The search concerns which of 14 films that contain oxygen has an ionisation energy of 2.360 eV to within 0.200 eV. Candidates are evaluated one by one using HSE06 in the unnamed code. The crystal structures were not relaxed in these calculations but taken from a prior relaxation with r2SCAN. The following table lists the candidates together with their band gap, taken from earlier calculations.

```
candidate         crystal structure    film  band gap (eV)
TaCrO4(110)                  I4_1md   4.6 Å           3.63
Ba3IrO6(010)                   C2/m   6.0 Å           1.99
BaSrCa2Sb2O(100)               I4mm   9.6 Å           0.67
HfO2(110)                  P4_2/mnm   6.9 Å           5.59
LaYO3(11-20)                  P-3m1   3.8 Å           3.85
Mg4NiO5(100)                   C2/m  12.8 Å           0.45
Ba2Sr2P2O(100)               I4/mmm  12.1 Å           0.35
Li2MgZrO4(100)                I-4m2   8.4 Å           5.19
ScInCu2O4(11-20)              P-3m1   4.9 Å           1.63
NbVO5(010)                       Cm   3.7 Å           3.81
La3LuO6(010)                     Cm   7.7 Å           3.85
KLaTiO4(100)                 P4/nmm   3.8 Å           4.92
LiNbO2(11-20)              P6_3/mmc   7.2 Å           1.01
Th2CeO6(001)                   Immm   5.8 Å           3.11
```

In previous results for films that contain oxygen, the band gap and the ionisation energy tend to rise together, so a larger band gap is taken to indicate a higher ionisation energy when candidates are selected.

1. The first candidate, NbVO5(010), yields an ionisation energy of 7.907 eV.
2. Since this result is too high, a crystal with a smaller band gap is selected next: Mg4NiO5(100), with 0.45 eV, which gives 4.077 eV.
3. A smaller band gap is sought next because the value is too high, and Ba2Sr2P2O(100), with a band gap of 0.35 eV, gives 2.433 eV.

The target of 2.360 eV is thus met by this crystal, and no further candidates were examined.